## Search over thickness of a hydrogen-capped film with (10-10) faces for a target electron affinity in SiSn (P-3m1)

This entry tracks a search over thickness of a hydrogen-capped film with (10-10) faces for SiSn (P-3m1). The target is an electron affinity of 3.670 eV within 0.020 eV, and each run uses r2SCAN in VASP 6.6.1. We can run at 3.7, 7.3, 11 and 14.7 Å, with nothing in between.

At 7.3 Å, the first calculation returns 3.574 eV.

That is too low, and one run does not show which way to move, so a second run goes at 14.7 Å. It gives 3.729 eV.

Between 7.3 Å and 14.7 Å the value must cross the target. A run at 11 Å, in that interval, gives 3.671 eV.

Close enough to 3.670 eV. Done after three runs.